# Which of the crystals that contain nitrogen has the target reflectance at 589 nm?

We look for a crystal with a reflectance at 589 nm of 12.5 %, give or take 0.2 %, among 10 crystals that contain nitrogen. The reflectance at 589 nm is computed for one candidate after another, with HSE06 in VASP. We already have the minimum direct gap for all candidates from earlier calculations. Here they are:

```
candidate           minimum direct gap (eV)
SiC2N4 (Pn-3m)                        5.586
ScGa3N4 (P-43m)                       3.740
Al3B3SbP2N3 (P31m)                    1.329
Si5SnN8 (Pm)                          4.832
GaN (zinc blende)                     3.057
Mg2PN3 (Cmc2_1)                       5.845
ScB3N4 (P-43m)                        4.850
SiN2 (Pa-3)                           7.462
Mg3BN3 (P4/mmm)                       1.564
ZnSiN2 (Pna2_1)                       5.190
```

For crystals that contain nitrogen, earlier calculations suggest that the minimum direct gap and the reflectance at 589 nm tend to move in opposite directions: a larger minimum direct gap mostly means a lower reflectance at 589 nm. That guides which candidate to try.

We start with ScB3N4, which gives a reflectance at 589 nm of 15.8 %. The result is too high, so the next minimum direct gap should be larger. Mg2PN3 has 5.845 eV. It gives 10.2 %. The linear estimate from the last two results is a minimum direct gap of about 5.436 eV. We take SiC2N4, at 5.586 eV the nearest one left, and get 5.4 %. This time the rule of thumb did not hold: SiC2N4 took us further from the target. So the minimum direct gap is not all that matters here. The search goes on. Since the value is too low, the search moves to a smaller minimum direct gap: ZnSiN2 (5.190 eV), giving 12.3 %. This crystal meets the requirement, which finishes the search after four runs.